Finding the biaxial strain in the (010) plane at which WMoSe4 (Pmmn) reaches a target volume per atom

The question: at which biaxial strain in the (010) plane does the volume per atom of WMoSe4 (Pmmn) reach 19.150 Å³, within 0.030 Å³? We answer it with GFN1-xTB calculations in tblite. Runs are possible only at -0.5, 0, +0.5 and +1 %.

The search begins at 0 %, where the value is 19.331 Å³. So far the value is too high. Physics helps here: stretching a crystal usually gives it more volume. The next run therefore uses −0.5 % and gives 19.160 Å³. The result lies within the tolerance, so the search is over.